**Search among crystals of space group R3m for a target band gap**

This section searches 12 crystals of space group R3m for a band gap of 0.9 eV ± 0.1 eV. Calculations use HSE06 in VASP 6.6.1, one candidate at a time. Crystal structures were relaxed with PBEsol before these calculations.

Known values of mean atomic mass for all candidates:

```
candidate   mean atomic mass (u)
ZnBe3Se2S2                 39.31
AlGa4As3P2                 59.26
Ga4InP5                    54.86
AlFeAs2O6                  32.87
Tl3AsSe3                  132.14
Al2BiAs                    84.47
InAuAsCl                  105.54
GaInAsP                    72.61
NaAlBrN                    35.97
Hg2TeS                    140.21
Mg2SbCl                    51.45
Ge2TeS                     76.23
```

Earlier results for crystals of space group R3m show that those with a higher mean atomic mass mostly have a smaller band gap. This guides the choice of candidates.

Ga4InP5 is calculated first. Result: 2.0 eV. Too high. Next candidate with a higher mean atomic mass: InAuAsCl (105.54 u), result 0.9 eV. This crystal is the one that was looked for.